Our aim was to tune the biaxial strain in its plane until the minimum direct gap of Zr2Se3S (single layer) came within 0.030 eV of 0.311 eV. All runs were done in GPAW 26.7.0 with PBE. We did not relax the structures in this step. They had already been relaxed with PBEsol. The calculations could be done at -1.5, 0, +1.5 and +3 % only.

We started at 0 % and got 0.509 eV. This is higher than we want, and we need a second point to see which way to go. At +3 % we get 0.863 eV. Drawing a straight line through the last two results puts the target near -1.7 %, so we ran the closest available setting, -1.5 %, and got 0.311 eV. That is within the tolerance, so the search stops here.